For FeCo (CsCl type), the strain normal to the plane should come to -0.9 %, within 0.2 %. Calculations with PBE in VASP 6.6.1 determine the biaxial strain in the (001) plane needed. Calculations are available only at the following settings: -2, -1, +1 and +2 %.

A first calculation at -2 % yields 2.4 %. The value so far is too high. Since a crystal that is stretched in a plane usually gets thinner across it, the next run moves to -1 %, which gives 1.1 %.

The linear estimate from the last two runs is about +0.5 %. We take +1 %, the nearest setting available, and obtain -1.0 %. This lies within the tolerance of the target, so the search ends after three runs.